Which of 10 films with (11-20) faces has a surface energy of 0.8 J/m² within 0.1 J/m² is determined by PET-OMat-S calculations in UPET 0.3.1, one candidate at a time.

Earlier calculations provide the mean nearest-neighbour distances below for the candidates.

```
candidate          crystal structure   film  mean nearest-neighbour distance (Å)
FeCo(11-20)                  WC type  3.6 Å                               2.3907
KYS2(11-20)                     R-3m  4.1 Å                               2.7446
Mg2AsI(11-20)                   P3m1  4.1 Å                               2.7487
ZrHfN2(11-20)                  P-6m2  7.9 Å                               2.1539
GeSn2Te2Se(11-20)               P3m1  4.3 Å                               2.7980
ZrWC2(11-20)                   P-6m2  4.6 Å                               2.0514
Ba2ScAsC(11-20)                P-6m2  8.3 Å                               2.7435
MgZn2CdS4(11-20)                P3m1  9.8 Å                               2.3738
AlBPN(11-20)                    P3m1  6.3 Å                               1.7015
LiYS2(11-20)                    R-3m  7.7 Å                               2.4803
```

In films with (11-20) faces, earlier results link a larger mean nearest-neighbour distance mostly to a lower surface energy. This trend guides which candidate comes next.

The first candidate is FeCo(11-20), with a surface energy of 2.4 J/m². To lower the result, GeSn2Te2Se(11-20) is chosen for its larger mean nearest-neighbour distance of 2.7980 Å. It gives 0.1 J/m². By a straight line through the two latest results, the target lies near a mean nearest-neighbour distance of 2.6740 Å. Ba2ScAsC(11-20), at 2.7435 Å, is nearest and gives 0.1 J/m². The result is too low. Next is LiYS2(11-20), whose mean nearest-neighbour distance is smaller (2.4803 Å), giving 0.8 J/m². This lies within tolerance, so this crystal is the one sought.